We searched for the strain along [0001] under uniaxial stress at which the volume per atom of Te (P3_221) equals 33.433 Å³ to within 0.006 Å³. All runs used PBE+D3 as implemented in CP2K 2026.2. Calculations are available only at -0.8, 0, +0.8 and +1.6 %.

The starting point was 0 %, which gave 33.397 Å³. So far the result is too low. It is known that stretching a crystal usually gives it more volume. The search therefore moves to +1.6 %. There the value is 33.480 Å³. Drawing a straight line through the last two results gives about +0.69 % for the target. The closest setting available, +0.8 %, gave 33.433 Å³. This lies within the tolerance of the target value. No further runs are needed.